Using the unnamed code with PBEsol, runs for SrTe (rock salt) at different values of biaxial strain in the plane normal to [001] are made until the minimum direct gap comes within 0.01 eV of 2.26 eV. Of all possible settings, only -2, -1, 0 and +1 % can be used in a run.

First run at 0 %: 2.33 eV.
The value lies above the target. Since one run cannot tell which direction helps, a second is made at +1 %, with 2.35 eV.
Wrong direction. Switching to the other side, -1 % gives 2.27 eV.
That is within tolerance, so the search stops here.